**Setting the mean nearest-neighbour distance of CuSn (NiAs type) by adjusting the strain along [0001] under uniaxial stress**

We look for the strain along [0001] under uniaxial stress that brings the mean nearest-neighbour distance of CuSn (NiAs type) to 2.6098 Å, allowing a deviation of 0.0020 Å. Each run uses SevenNet-0 in SevenNet 0.13.0. Calculations can only be carried out at the following settings: -2, -1, 0, +1 and +2 %.

We start at 0 %. The result is 2.6349 Å. It is known that stretching a crystal usually moves its atoms apart. Since the value so far is too high, this points the search toward -2 %, and that setting gives 2.6109 Å. This is within the tolerance of the target, so the search ends here.